# Locating a target band gap among crystals that contain oxygen

The search covers 14 crystals that contain oxygen, with a band gap of 3.08 eV, within 0.20 eV, as the aim. One candidate at a time is calculated with PBE in CP2K 2026.2. The following table gives, for each candidate, the formation energy obtained in earlier calculations.

| candidate | structure | formation energy (eV/atom) |
|---|---|---|
| LaSc2SbO6 | R32 | -2.783 |
| SrSn2PbO6 | P4/mmm | -1.620 |
| MgSiO3 | C2/c | -2.691 |
| SrZnSn2O6 | P4/mmm | -1.357 |
| MgZrAl2O6 | P4/mmm | -2.669 |
| TiRuO3 | R3c | -1.971 |
| CsGaTc2O6 | P4/mmm | -1.294 |
| ScPbO3 | cubic perovskite | -1.983 |
| ScNbO4 | Pmc2_1 | -3.017 |
| Mg2ZnO3 | C2/c | -2.161 |
| YAlO3 | C2/m | -3.099 |
| NiO | R-3m | -0.701 |
| KScCuO3 | Imm2 | -1.753 |
| YAl3O6 | R3 | -3.067 |

In crystals that contain oxygen, as earlier results show, the band gap mostly falls as the formation energy rises, being smaller where the formation energy is higher, and the choice follows this. The calculation for Mg2ZnO3, taken first, yields 2.37 eV. Since the result is too low, MgZrAl2O6 is taken next, with its lower formation energy of -2.669 eV/atom. It gives 1.97 eV. For MgZrAl2O6, the result departs from the target despite the rule of thumb. The formation energy is evidently not the only factor, and the search proceeds. Since the result is too low, YAlO3 is taken next, with its lower formation energy of -3.099 eV/atom. It gives 3.96 eV. The last two results, joined by a straight line, point to a formation energy of about -2.909 eV/atom. Of the remaining crystals, ScNbO4, with -3.017 eV/atom, is closest and gives 3.06 eV. The crystal sought is thus found, its value meeting the target of 3.08 eV within the tolerance.